Finding a crystal with a set effective electron mass among crystals that contain silicon

Among 12 crystals that contain silicon, one with an effective electron mass of 0.30 mₑ is sought. The tolerance is 0.02 mₑ. Calculations use PBE in GPAW and cover one candidate per run. The crystal structures had been relaxed with PBEsol before these calculations. Known values of the band gap from earlier calculations are listed for all candidates.

```json
[
  {"candidate": "ZnSiS3 (Cc)", "band gap (eV)": 2.58},
  {"candidate": "Mg4SiSnO8 (P3m1)", "band gap (eV)": 3.04},
  {"candidate": "Si14GeSn (P-42m)", "band gap (eV)": 0.31},
  {"candidate": "HfSiSnO6 (P1)", "band gap (eV)": 3.30},
  {"candidate": "Si3SnC4 (Amm2)", "band gap (eV)": 0.85},
  {"candidate": "SiGeSnN4 (I2_12_12_1)", "band gap (eV)": 1.69},
  {"candidate": "Si3CO8 (C2)", "band gap (eV)": 5.96},
  {"candidate": "SiGeO4 (I-4m2)", "band gap (eV)": 3.44},
  {"candidate": "HfSi5N8 (Pm)", "band gap (eV)": 2.98},
  {"candidate": "Si3SnO8 (P-4)", "band gap (eV)": 3.93},
  {"candidate": "Si2GeSnO8 (Immm)", "band gap (eV)": 2.51},
  {"candidate": "HfSi2GeO8 (Pm)", "band gap (eV)": 1.98}
]
```

Earlier results for crystals that contain silicon show a trend. Those with a larger band gap mostly have a larger effective electron mass. This guides the choice of candidates. Run 1: Si3SnO8. Result: 0.78 mₑ. Too high. The next pick is Si3SnC4, whose band gap is smaller, at 0.85 eV. It gives 0.30 mₑ. The condition is fulfilled by this crystal. No further candidates are examined.